We want the share of Zn replaced by Mg at which Zn4CdTe5 (Cm) has a volume per atom of 34.1 Å³. A tolerance of 0.2 Å³ is allowed. The runs use SevenNet-l3i5 in SevenNet. Runs are possible only at 0, 12.5, 62.5, 87.5 and 100 %.

The search begins at 87.5 %, where the value is 34.5 Å³. That is above the target. A single run cannot tell the direction, so we also try 62.5 %. It gives 33.4 Å³. Result: no setting works. 62.5 % and 87.5 % sit next to each other and bracket 34.1 Å³. Neither is close enough. The nearest is 87.5 % at 34.5 Å³. Interpolating linearly between them gives about 78 %.